Using CHGNet 0.3.0 in the chgnet package, we search for the pressure at which AlNi (CsCl type) has a lattice parameter a of 2.871 Å, to within 0.003 Å. Calculations are available only at 0, 2.5, 5 and 10 GPa.

Starting at 0 GPa, we obtain 2.886 Å. It is known that pressure usually shortens the lattice parameters. As the result was too high, the search moved to 2.5 GPa and obtained 2.872 Å. This value falls within the tolerance, and no further runs are needed.